Matching a target band gap within crystals that contain chlorine

Which of 10 crystals that contain chlorine reaches a band gap of 1.064 eV within 0.100 eV? We answer this by calculating each candidate in turn with r2SCAN in the unnamed code. The following table collects the formation energy of the candidates, taken from earlier calculations.

\begin{tabular}{lr}
\hline
candidate & formation energy (eV/atom) \\
\hline
Cs6Cl4O (R-3c) & -1.966 \\
Na3ClF2 (C2/c) & -2.581 \\
Tl2ICl (P4/mmm) & -0.973 \\
In2ICl (P4/mmm) & -0.716 \\
K3I2Cl (P-3m1) & -1.947 \\
HgPb2Cl6 (I4/mmm) & -1.006 \\
Ag10P2S8I3Cl (Cm) & -0.333 \\
KMnCuCl6 (P312) & -1.297 \\
KIn2Cl3 (Immm) & -1.350 \\
Cs2ZrCl6 (Fm-3m) & -2.335 \\
\hline
\end{tabular}

Earlier results for crystals that contain chlorine show that those with a higher formation energy mostly have a smaller band gap. This guides the choice of candidates. K3I2Cl comes first and gives 4.456 eV. The result exceeds the target. We therefore pick In2ICl, whose formation energy is higher at −0.716 eV/atom, and obtain 1.038 eV. The search therefore ends with this crystal after two runs.